### Tuning the birefringence of Al5GaN6 (P3m1) by strain along [0001] under uniaxial stress

The aim is to determine at which strain along [0001] under uniaxial stress the birefringence of Al5GaN6 (P3m1) reaches 0.0414, within 0.0005. This is addressed with calculations at the PBEsol level in VASP. Calculations are available only at -2.4, -1.2, 0, +1.2 and +2.4 %.

Starting at 0 %, the calculation gives 0.0476.

This is above the target. As a single run does not show which direction to take, a second run is made at −2.4 %. It gives 0.0404.

With the target enclosed by the runs at −2.4 % and 0 %, the next calculation is placed between them, at −1.2 %. It yields 0.0429.

The results for −2.4 % and −1.2 %, two neighbouring settings, enclose the target of 0.0414, and no setting between them is available. Neither result is within the tolerance. The closer one is −2.4 %, with 0.0404, and a straight-line estimate reaches the target at about −1.9 %.